Goal: a change in volume per atom of -0.92 %, within 0.20 %, among 11 arsenic-doped crystals. Method: PBEsol in Quantum ESPRESSO 7.5, applied to one candidate after another. The following table lists the distance to the site's neighbours of the candidates. All values come from earlier calculations.

| candidate | crystal structure | defect | mean distance to neighbours (Å) |
|---|---|---|---|
| NbPO5 | P4/nmm | As-doped, cell of 28 atoms | 1.69 |
| MnS | R-3m | As-doped, cell of 28 atoms | 2.53 |
| CoNi2Si6 | P-3m1 | As-doped, cell of 36 atoms | 2.57 |
| Pb2SeS | P4/mmm | As-doped, +0.75% biaxial strain in the (001) plane, cell of 32 atoms | 2.96 |
| TiSi3O8 | Immm | As-doped, cell of 36 atoms | 2.33 |
| MoN | P6_3/mmc | As-doped, cell of 32 atoms | 2.36 |
| BeCo | CsCl type | As-doped, cell of 32 atoms | 2.28 |
| Zn6Se5S | Cm | As-doped, cell of 24 atoms | 2.39 |
| NbWSiC | Pmm2 | As-doped, cell of 32 atoms | 2.81 |
| CdHgTeS | P3m1 | As-doped, cell of 32 atoms | 2.56 |
| LaSn3 | Cu3Au type | As-doped, cell of 32 atoms | 3.30 |

Earlier results for arsenic-doped crystals show a trend. Those with a larger distance to the site's neighbours mostly have a smaller change in volume per atom. We use this to guide the choice. First candidate: As-doped CoNi2Si6, with a change in volume per atom of 1.21 %. We are above the target. We pick a crystal with a larger distance to the site's neighbours. That is As-doped Pb2SeS, with 2.96 Å, and it gives -0.43 %. Above the target, so we move to a larger distance to the site's neighbours. As-doped LaSn3 (3.30 Å) yields -0.87 %. This is the crystal we wanted. No further candidates are needed.